The aim is to find, among 9 crystals that contain cobalt, one with a volume per atom of 25.964 Å³ to within 0.200 Å³. Candidates are calculated one after another using SevenNet-l3i5 in SevenNet. The mean atomic mass is already known for every candidate and is listed below.

```json
[
  {"candidate": "CoNiSiGe", "structure": "Pmc2_1", "mean atomic mass (u)": 54.6},
  {"candidate": "Co2PtIr2Ru", "structure": "Pm", "mean atomic mass (u)": 133.1},
  {"candidate": "Al7Co4Ag3", "structure": "P3m1", "mean atomic mass (u)": 53.4},
  {"candidate": "CoNiSiGe", "structure": "Pmm2", "mean atomic mass (u)": 54.6},
  {"candidate": "CoSi", "structure": "Pnma", "mean atomic mass (u)": 43.5},
  {"candidate": "CoAgBi4", "structure": "P2_1/c", "mean atomic mass (u)": 167.1},
  {"candidate": "Co2NiRh", "structure": "P3m1", "mean atomic mass (u)": 69.9},
  {"candidate": "NdCoNi2B4", "structure": "Pm", "mean atomic mass (u)": 45.5},
  {"candidate": "CoNiB", "structure": "Fmmm", "mean atomic mass (u)": 42.8}
]
```

Previous results show a trend within crystals that contain cobalt: a higher mean atomic mass mostly goes with a larger volume per atom. The search uses this to choose. The search starts with NdCoNi2B4, whose volume per atom is found to be 10.620 Å³. Since the result falls short of the target, the next candidate is CoAgBi4, with a higher mean atomic mass of 167.1 u. Its result is 25.849 Å³. This crystal is therefore the one sought, and the search ends.